The task is to find, among 13 films that contain strontium, one with an ionisation energy of 3.7 eV, to within 0.2 eV. Each candidate needs its own HSE06 calculation in VASP 6.6.1. All calculations use geometries relaxed beforehand with PBEsol. Previous calculations supply the band gap of all candidates, listed below.

```json
[
  {"candidate": "SrZnTe2(110)", "crystal structure": "–", "film": "9 Å, Zn at the surface", "band gap (eV)": 0.8},
  {"candidate": "Sr2Cd3O5(001)", "crystal structure": "–", "film": "12 Å, Sr at the surface", "band gap (eV)": 1.8},
  {"candidate": "SrPbTe2(110)", "crystal structure": "–", "film": "9 Å, Pb at the surface", "band gap (eV)": 1.2},
  {"candidate": "Sr2ICl3(010)", "crystal structure": "–", "film": "13 Å, I at the surface", "band gap (eV)": 4.9},
  {"candidate": "Sr3H2F4(111)", "crystal structure": "–", "film": "10 Å, H at the surface", "band gap (eV)": 5.4},
  {"candidate": "SrTe(110)", "crystal structure": "–", "film": "9 Å, Sr at the surface", "band gap (eV)": 2.5},
  {"candidate": "SrCaPBr(110)", "crystal structure": "–", "film": "9 Å, Ca at the surface", "band gap (eV)": 1.3},
  {"candidate": "SrCl2(010)", "crystal structure": "–", "film": "13 Å, Cl at the surface", "band gap (eV)": 6.4},
  {"candidate": "Ra4Ba6Sr5S15(100)", "crystal structure": "–", "film": "11 Å, Ra at the surface", "band gap (eV)": 2.6},
  {"candidate": "SrCeO3(11-20)", "crystal structure": "P3m1", "film": "3.8 Å", "band gap (eV)": 3.8},
  {"candidate": "SrF2(110)", "crystal structure": "fluorite", "film": "14.3 Å", "band gap (eV)": 7.1},
  {"candidate": "Sr2Ca2H7F(010)", "crystal structure": "–", "film": "14 Å, F at the surface", "band gap (eV)": 3.5},
  {"candidate": "Sr2IN(11-20)", "crystal structure": "R-3m", "film": "7.9 Å", "band gap (eV)": 1.6}
]
```

Earlier results for films that contain strontium show that a larger band gap mostly goes with a higher ionisation energy. We use this to choose the next candidate. The first candidate is SrF2(110), and its ionisation energy comes out as 8.0 eV. Too high, so you choose Sr2Cd3O5(001), whose band gap is smaller at 1.8 eV. The calculation gives 3.8 eV. The value is close enough to 3.7 eV, so this crystal is the answer.